# Search for a target Fermi velocity among crystals of space group I4/mmm that contain nickel

This section searches 11 crystals of space group I4/mmm that contain nickel for a crystal with a Fermi velocity of 4.09 ×10⁵ m/s, allowing a deviation of 0.20 ×10⁵ m/s. Calculations with PBE in CP2K 2026.2 are carried out for one candidate after another. From earlier calculations, the mean nearest-neighbour distance is known for every candidate. The values are shown below.

| candidate | mean nearest-neighbour distance (Å) |
|---|---|
| TaNiSi2 | 2.5927 |
| TaNiGe2 | 2.6906 |
| NiW2 | 2.6690 |
| TaNi3 | 2.5647 |
| TaAl2Ni | 2.7397 |
| TaNi2 | 2.5976 |
| TaGa2Ni | 2.6905 |
| Al2Ni | 2.5488 |
| NiCu2 | 2.5194 |
| NiSi2 | 2.3447 |
| Fe2NiPt | 2.6240 |

In earlier results for crystals of space group I4/mmm that contain nickel, those with a larger mean nearest-neighbour distance mostly had a lower Fermi velocity. The search relies on this trend when choosing candidates.

For the first candidate, TaNiSi2, the calculated Fermi velocity is 2.88 ×10⁵ m/s.

Since the result is below the target, a crystal with a smaller mean nearest-neighbour distance is chosen next. This is NiCu2, whose mean nearest-neighbour distance is 2.5194 Å, and its result is 4.30 ×10⁵ m/s.

Drawing a straight line through the two most recent results points to a mean nearest-neighbour distance near 2.5302 Å. Among the crystals left, Al2Ni, at 2.5488 Å, is nearest, and its result is 7.97 ×10⁵ m/s.

The result for Al2Ni moved away from the target, against the rule of thumb, so the mean nearest-neighbour distance is not the only factor that matters. The search continues. Because the last result is too high, the search moves to a crystal with a larger mean nearest-neighbour distance, namely TaNi3 (2.5647 Å). The result is 4.25 ×10⁵ m/s.

This is close enough to the target of 4.09 ×10⁵ m/s, and the search among the crystals ends here.